Matching a wanted Debye temperature across crystals of space group P6/mmm

The task: find one of 13 crystals of space group P6/mmm whose Debye temperature is 439 K, within 20 K. We calculate candidates one by one with PET-OMAD-S in UPET 0.3.1. We already know the volume per atom of every candidate from earlier calculations. Here they are.

<table>
<tr><th>candidate</th><th>volume per atom (Å³)</th></tr>
<tr><td>LaHg2</td><td>25.1</td></tr>
<tr><td>YB2</td><td>11.8</td></tr>
<tr><td>LiZn2</td><td>14.3</td></tr>
<tr><td>NaZn2</td><td>17.9</td></tr>
<tr><td>CaPd5</td><td>17.5</td></tr>
<tr><td>WO3</td><td>15.0</td></tr>
<tr><td>Na2Tl</td><td>27.3</td></tr>
<tr><td>Ti</td><td>16.5</td></tr>
<tr><td>Hf3AlB8</td><td>9.5</td></tr>
<tr><td>Sn</td><td>26.7</td></tr>
<tr><td>HfBe5</td><td>10.1</td></tr>
<tr><td>LaZn5</td><td>17.3</td></tr>
<tr><td>HfB2</td><td>9.8</td></tr>
</table>

We draw on earlier results for crystals of space group P6/mmm. In these, a larger volume per atom mostly means a lower Debye temperature. That steers the choice.

The first candidate is WO3. Its Debye temperature comes out as 557 K. Above the target. Next comes NaZn2, with a larger volume per atom of 17.9 Å³. It gives 258 K. A straight line through the two latest results points to a volume per atom near 16.1 Å³. The remaining candidate closest to this is Ti (16.5 Å³). The calculation yields 427 K. This is the crystal we are looking for, so the search ends.